### A target formation energy among crystals that contain magnesium

Which of 10 crystals that contain magnesium has a formation energy of -1.4340 eV/atom, within 0.1000 eV/atom, is determined by calculating the formation energy for one candidate at a time with PBEsol in GPAW 26.7.0.

Values of mean atomic mass, already known, are tabulated for the candidates below.

| candidate | structure | mean atomic mass (u) |
|---|---|---|
| Mg4Ta2Se9 | P-3c1 | 78.0 |
| Mg3CdGe2 | Pn-3m | 55.1 |
| MgCdAsCl | P-6m2 | 61.8 |
| Mg3ZnSn2O8 | R-3m | 36.0 |
| MgCd3O4 | Pm | 53.2 |
| MgZrGaRu | F-43m | 71.6 |
| Mg4InSb | R-3m | 55.6 |
| Mg4ZrSnO8 | F-43m | 31.1 |
| Mg3ZnF8 | Pmmm | 24.2 |
| MgNbMo2 | P2/m | 77.3 |

Earlier results for crystals that contain magnesium show that those with a higher mean atomic mass mostly have a higher formation energy. For crystals that contain magnesium, this is used to guide the choice. For MgNbMo2, the first candidate, a formation energy of 0.2335 eV/atom is obtained. A lower mean atomic mass is sought because the last value is too high. The candidate Mg3CdGe2 (55.1 u) is taken and gives -0.1890 eV/atom. With the result too high, Mg3ZnSn2O8 is calculated next, as its mean atomic mass of 36.0 u is lower. The value obtained is -2.1060 eV/atom. With the result too low, MgCd3O4 is calculated next, as its mean atomic mass of 53.2 u is higher. The value obtained is -1.4055 eV/atom. The crystal sought is thereby found, and no further candidates are examined.